### Selecting from crystals that contain silicon by volume per atom

The task is to find, among 10 crystals that contain silicon, a crystal whose volume per atom is 9.4 Å³, within 0.2 Å³. Each candidate is calculated in turn with r2SCAN as implemented in VASP 6.6.1.

Each candidate's mean atomic mass is available beforehand and is shown below.

```
candidate            mean atomic mass (u)
LaScSi2O7 (C2)                       32.0
ZrHfSi2O8 (C222)                     37.8
Pd2Pt4Si2Ge (Immm)                  124.7
ZrHfSiO6 (P3m1)                      43.8
Ti3Pd3Si2Ge (P-62m)                  65.7
NiRuSi2 (P4/mmm)                     54.0
Si5Ge4Sn3 (P31m)                     65.6
TaMoSi2Ge2 (Amm2)                    79.7
CoPdPt2Si4 (Pm)                      83.5
Mg2TiSiO6 (R3)                       22.1
```

The choice of the next candidate follows a tendency seen in earlier results for crystals that contain silicon, where a higher mean atomic mass mostly goes with a larger volume per atom.

1. Starting with CoPdPt2Si4, we obtain a volume per atom of 14.1 Å³.
2. This is too high, so a crystal with a lower mean atomic mass comes next: ZrHfSiO6, whose mean atomic mass is 43.8 u. It gives 9.9 Å³.
3. A straight line through the last two results puts the target at a mean atomic mass of about 39.1 u. Of the crystals left, ZrHfSi2O8 comes nearest, with 37.8 u, and gives 11.3 Å³.
4. Contrary to the rule of thumb, ZrHfSi2O8 takes the result further from the target. The mean atomic mass evidently does not decide alone, and we continue. Since the result is too high, the next candidate should have a lower mean atomic mass. We choose Mg2TiSiO6, with 22.1 u, and obtain 9.4 Å³.

This crystal is therefore the one that was sought, and the search ends after four runs.